The aim is to identify, among 12 crystals of space group I-4, a crystal whose band gap is 3.44 eV to within 0.20 eV. Candidates are calculated one after another with r2SCAN using VASP.

The table below lists, for each candidate, the volume per atom obtained in earlier calculations.

\begin{tabular}{lr}
\hline
candidate & volume per atom (Å³) \\
\hline
ZnAlGaS4 & 20.9 \\
ZnCu2GeS4 & 18.5 \\
Ba2WMoO8 & 16.8 \\
Ca2SiSnP4 & 24.1 \\
MgHgGePbAs4 & 27.3 \\
AlAg2BS4 & 18.6 \\
AgPbBO4 & 14.0 \\
AlGa4As5 & 22.8 \\
Mg2GeSnP4 & 23.4 \\
BSbO4 & 13.1 \\
BaCaZrHfO6 & 13.8 \\
Ge5SnPb4 & 31.2 \\
\hline
\end{tabular}

Among crystals of space group I-4, a larger volume per atom has mostly gone with a smaller band gap in earlier results, and the search uses this as a guide.

Calculated first, AgPbBO4 has a band gap of 0.00 eV. Too low, so the search moves to a smaller volume per atom. BSbO4, with 13.1 Å³, gives 3.38 eV. The result is close enough to 3.44 eV, so this is the crystal that was looked for. The search took two runs.